The goal is a work function of 2.66 eV, within 0.09 eV. We test 11 films with (010) faces that contain gold one by one, using PBEsol in Quantum ESPRESSO.

For each candidate, the mean nearest-neighbour distance is known from earlier calculations. The values are as follows.

| candidate | crystal structure | film | mean nearest-neighbour distance (Å) |
|---|---|---|---|
| Au3Pt(010) | C2/m | 5.7 Å | 2.7234 |
| AgAu2(010) | Immm | 10.2 Å | 2.8453 |
| AuSe(010) | C2/m | 5.6 Å | 2.4622 |
| Cu2AuSn(010) | Cmcm | 9.6 Å | 2.6449 |
| AuSn4(010) | Ccce | 11.8 Å | 2.8337 |
| In2Au3Sb(010) | C2/m | 7.9 Å | 2.8408 |
| Ca3Au(010) | Pnma | 9.7 Å | 2.9818 |
| LaAu(010) | Cmcm | 5.7 Å | 3.0338 |
| CuAuSn2(010) | Imm2 | 15.7 Å | 2.6280 |
| AuPdSn8(010) | C222 | 17.4 Å | 2.7722 |
| La2AuPt(010) | Amm2 | 5.9 Å | 2.9284 |

Among films with (010) faces that contain gold, those with a larger mean nearest-neighbour distance mostly have a smaller work function, according to earlier results. The search uses this trend.

1. We start with AgAu2(010). It gives 4.92 eV.
2. Since the value is too high, we try LaAu(010). Its mean nearest-neighbour distance of 3.0338 Å is larger. The result is 2.66 eV.

The tolerance is met. The search is complete after two runs.